**A search among crystals that contain tin for a specified elastic constant C11**

The aim is to find, among 9 crystals that contain tin, a crystal whose elastic constant C11 is 319.92 GPa to within 10.00 GPa. Candidates are calculated one after another using PET-OMAD-S in UPET. For each candidate, the volume per atom has already been calculated. These values are as follows.

```
candidate	structure	volume per atom (Å³)
TiSnN2	R-3m	12.06
Si13Sn	R3	20.84
YPt2Sn	Heusler	19.02
PtSn2	fluorite	22.35
SnPb3	P3m1	39.66
Ta3Sn	Pm-3n	18.12
AgAuSn	I4/mmm	19.70
GeSn2C2	R3m	17.02
ScInSn2	Heusler	24.60
```

The selection is guided by a trend seen in earlier results for crystals that contain tin: those with a larger volume per atom tend to have a lower elastic constant C11. The first candidate is GeSn2C2, with an elastic constant C11 of 206.77 GPa. The last value being too low, TiSnN2 follows, with a smaller volume per atom of 12.06 Å³. It returns 316.07 GPa. Since the value is sufficiently close to the target of 319.92 GPa, this is the crystal that was being looked for. The search required two runs.